The task is to identify which of 13 crystals that contain cadmium has a shear modulus within 2 GPa of 22 GPa, calculating the shear modulus with MACE-MPA-0 in MACE 0.3.16 for one candidate at a time. Earlier calculations already provide the formation energy for each candidate. These values are:

```
candidate      structure  formation energy (eV/atom)
Cd2SiGeO6         P2_1/c                      -1.734
TiCd2SnO6             R3                      -1.979
Zn4CdS5              R3m                      -0.763
MgCdO2                Cm                      -1.932
CdPb6Se7            R-3m                      -0.558
Zn3CdHg2Se3S3         Cm                      -0.490
TaCd2SbAs4          Pmm2                       0.041
BeCdPb2As4         I-42m                       0.024
HfCdSi2O7             C2                      -2.881
Zn3CdSeS3           Amm2                      -0.714
Mg10CdPb           P-62m                      -0.027
Mg2ZnCdTe4            Cm                      -0.685
MnCd5Te4Se2           Cm                      -0.494
```

Within crystals that contain cadmium, earlier results link a higher formation energy to a lower shear modulus in most cases. Candidates are chosen with this in mind. The search begins with TaCd2SbAs4, which gives 7 GPa. That is too low, so a crystal with a lower formation energy comes next: MnCd5Te4Se2, with a formation energy of -0.494 eV/atom. It gives 13 GPa. Since the value is below the target, the next candidate has a lower formation energy: Zn4CdS5 at -0.763 eV/atom, giving 27 GPa. A linear estimate from the last two results points to a formation energy near -0.667 eV/atom. The closest remaining candidate is Mg2ZnCdTe4, at -0.685 eV/atom, with 14 GPa. To bring the value up, Zn3CdSeS3 is chosen for its lower formation energy of -0.714 eV/atom. It yields 25 GPa. After five runs, the search ends without a match. The results and the guiding rule place the required formation energy between -0.714 eV/atom and -0.685 eV/atom, but no untried candidate falls in that interval. The nearest value came from Zn3CdSeS3, with 25 GPa.